Here 14 crystals of space group C222 are screened for a density of 4.60 g/cm³, within 0.10 g/cm³. The density of each candidate is computed separately with rigid-ion Morse in LAMMPS. The following table lists the mean atomic mass, which is known for every candidate.

| candidate | mean atomic mass (u) |
|---|---|
| TiSi2O6 | 22 |
| Ti4GeSnO12 | 32 |
| Zr3TiO8 | 37 |
| ZrGe2SnO8 | 40 |
| Si4GeSnO12 | 28 |
| Zr2TiSnO8 | 40 |
| ZrGe3O8 | 36 |
| GeSn3O8 | 46 |
| Ge3SnO8 | 39 |
| TiGe2O6 | 32 |
| MgZn5O6 | 37 |
| Zr2TiO6 | 36 |
| Ti3SnO8 | 33 |
| ZrGe2O6 | 37 |

For crystals of space group C222, earlier results link mean atomic mass and density. Those with a higher mean atomic mass mostly have a higher density. This relation guides the choice.

The first candidate, GeSn3O8, gives 6.20 g/cm³.

Since the result is too high, Ge3SnO8 is chosen next for its lower mean atomic mass of 39 u. It yields 5.88 g/cm³.

Since the result lies above the target, a crystal with a lower mean atomic mass is taken next: Ti4GeSnO12, at 32 u, which gives 2.71 g/cm³.

Since the result is too low, Zr3TiO8 is chosen next for its higher mean atomic mass of 37 u. It yields 4.59 g/cm³.

The result meets the target of 4.60 g/cm³ within the tolerance. This crystal is the one sought, and the search ends after four runs.